### Search over pressure for the band gap of Na2La2SbCl5 (I4/mmm)

Search over pressure for Na2La2SbCl5 (I4/mmm). Goal: band gap = 0.920 eV within 0.040 eV. Runs: revPBE0, VASP. Crystal structures were relaxed with r2SCAN+D3(BJ) before these calculations. Runs are available only at 0, 0.5, 1 and 2 GPa.

First run at 0 GPa gives 1.182 eV.

Result of the first run is above the target. That run already sat at the limit of the range, so the search can only move one way. 1 GPa gives 1.033 eV.

From a linear fit to the last two runs, target near 1.76 GPa. Closest setting 2 GPa gives 0.847 eV.

Neither 1 GPa nor 2 GPa gives a value within tolerance, although the target of 0.920 eV lies between the two results and no setting exists between them. 2 GPa is nearer, at 0.847 eV. Interpolated setting for the target: about 1.61 GPa.